This search looks for the biaxial strain in the (001) plane that brings the mean nearest-neighbour distance of BaSrTi2O6 (P4/mmm) to 2.1040 Å, with a tolerance of 0.0010 Å, using LDA calculations run in VASP 6.6.1. Only the settings -1.5, -0.75, 0, +0.75 and +1.5 % were available for the runs.

A first calculation at +0.75 % gives a value of 2.1177 Å. Because stretching a crystal usually moves its atoms apart, a result that is too high tells us which side of the range to try next. We therefore choose 0 % and obtain 2.1130 Å. Based on a linear estimate through the last two runs, the target should lie at about -1.44 %. At -1.5 %, the nearest available setting, the result is 2.0943 Å. Drawing a straight line through the two most recent points gives roughly -0.72 % for the target. The closest setting we can use is -0.75 %, and it yields 2.1045 Å. Since this matches the target of 2.1040 Å within the tolerance, no further runs are needed.